## Finding the biaxial strain in the (0001) plane at which AlB5N6 (R32) reaches a given minimum direct gap

For AlB5N6 (R32), the minimum direct gap depends on the biaxial strain in the (0001) plane. The aim is a minimum direct gap of 3.623 eV, within 0.010 eV. We calculate it with revPBE+D3(BJ) in CP2K 2026.2. Before these calculations, all structures were relaxed with PBE+D3(BJ). Calculations are available only at the following settings: -2, -1, 0, +1 and +2 %.

We begin at 0 %. The result is 3.763 eV. This is too high. One run does not show which way to go. A second run is therefore made at -2 %. It gives 3.904 eV. A linear estimate from the last two results points to about +2.0 %. We take the closest setting, +2 %, and obtain 3.627 eV. This is within the tolerance. No further run is needed.